The task is to find the strain along [111] under uniaxial stress that brings the density of Ni (fcc) to 9.326 g/cm³ within 0.008 g/cm³. To this end, calculations were performed with vdW-DF-cx in SIESTA. The available settings are limited to -1.5, -0.75, 0, +0.75 and +1.5 %, and calculations at intermediate values are not possible.

The initial run was made at 0 % and produced 9.247 g/cm³.

It is established that stretching a crystal usually lowers its density. Given that the value so far is too low, the next setting to examine is -1.5 %, and its result is 9.331 g/cm³.

The tolerance is met, and the search is accordingly closed.

An interpolation between the runs indicates that a value of exactly 9.326 g/cm³ corresponds to roughly -1.411 %.